# Search among crystals that contain hafnium for a target formation energy

Goal: find among 12 crystals that contain hafnium a crystal whose formation energy is -0.973 eV/atom, within 0.100 eV/atom. Each candidate was calculated separately with r2SCAN in the unnamed code. The mean nearest-neighbour distance of each candidate was already known from earlier calculations and is listed below.

<table>
<tr><th>candidate</th><th>mean nearest-neighbour distance (Å)</th></tr>
<tr><td>HfSn3S8 (R-3m)</td><td>2.5705</td></tr>
<tr><td>BaSrHfTiO6 (F-43m)</td><td>2.1603</td></tr>
<tr><td>Hf3Ti4N7 (C2/m)</td><td>2.1479</td></tr>
<tr><td>HfRuSi (P-62m)</td><td>2.5595</td></tr>
<tr><td>ZrHfS4 (R-3m)</td><td>2.5543</td></tr>
<tr><td>Hf4PdPt3Ge4 (P-43m)</td><td>2.6477</td></tr>
<tr><td>Ca2ZrHfO6 (Fm-3m)</td><td>2.2141</td></tr>
<tr><td>Hf3Sb2 (R-3m)</td><td>2.9572</td></tr>
<tr><td>Ba4Zr3HfO12 (P4/mmm)</td><td>2.2701</td></tr>
<tr><td>CaHf2PbO6 (Imm2)</td><td>2.1518</td></tr>
<tr><td>Hf2PC (R3m)</td><td>2.2516</td></tr>
<tr><td>HfSiGe2O8 (Pmmm)</td><td>1.8690</td></tr>
</table>

Earlier results had shown that, for crystals that contain hafnium, the mean nearest-neighbour distance and formation energy mostly rise together, a larger mean nearest-neighbour distance going with a higher formation energy. This informed the choice. For Ca2ZrHfO6, the first candidate, the result was -3.438 eV/atom. The value was below the target. We moved to a larger mean nearest-neighbour distance and took Hf4PdPt3Ge4 (2.6477 Å), which gave -0.996 eV/atom. So this was the crystal in question, found after two runs.